I looked for a crystal among 15 crystals that contain titanium whose formation energy is -2.5988 eV/atom to within 0.1000 eV/atom, computing one at a time with r2SCAN in the unnamed plane-wave code. Each candidate's mean atomic mass is known in advance:

| candidate | structure | mean atomic mass (u) |
|---|---|---|
| La2MgTiO6 | R-3 | 44.6 |
| HfTi2NiSi4 | Pm | 55.7 |
| CaTiO3 | R-3 | 27.2 |
| Ti4W5 | P-3m1 | 123.4 |
| HfTi3CN3 | R3m | 47.0 |
| TiAlWC | P-3m1 | 67.7 |
| TiAlMo2 | P4/mmm | 66.7 |
| TiTaNb2N4 | P3m1 | 58.8 |
| HfTi3N4 | P4/mmm | 47.3 |
| TiAl3Ni2 | P-3m1 | 41.0 |
| TiNbMn2O8 | Cmmm | 31.6 |
| Ti2CuMo | Heusler | 63.8 |
| TiAg3 | P6_3/mmc | 92.9 |
| KTiS2 | P-3m1 | 37.8 |
| TiMoSi4 | C2/m | 42.7 |

The choice uses a trend from earlier results for crystals that contain titanium: where the mean atomic mass is higher, the formation energy is mostly higher too.

The first candidate is KTiS2, with a formation energy of -1.5619 eV/atom. Above the target. A lower mean atomic mass is tried with CaTiO3 (27.2 u), which gives -3.4026 eV/atom. Linear estimate: the target sits at a mean atomic mass near 31.8 u. Of the remaining candidates, TiNbMn2O8 (31.6 u) is closest, giving -2.5894 eV/atom. So this one matches -2.5988 eV/atom, and the search ends here.